**Biaxial strain in the (001) plane as a control on the band gap of K2AuAs (Cmcm)**

Using GLLB-SC in GPAW 26.7.0, we look for the biaxial strain in the (001) plane that brings the band gap of K2AuAs (Cmcm) to 2.288 eV, allowing a tolerance of 0.004 eV. The structures used here had previously been relaxed with PBEsol. It should be kept in mind that the calculations were restricted to -2, -1, 0, +1 and +2 %.

We begin at -1 %, where the calculation yields 2.322 eV. The value is too high, but with only one point the direction is unclear. A run at +1 % gives 2.363 eV. From a linear estimate based on the last two runs, the target should lie near -2.7 %. A run at the nearest available setting, -2 %, gives 2.290 eV. This meets the target of 2.288 eV within the tolerance, which concludes the search after three runs.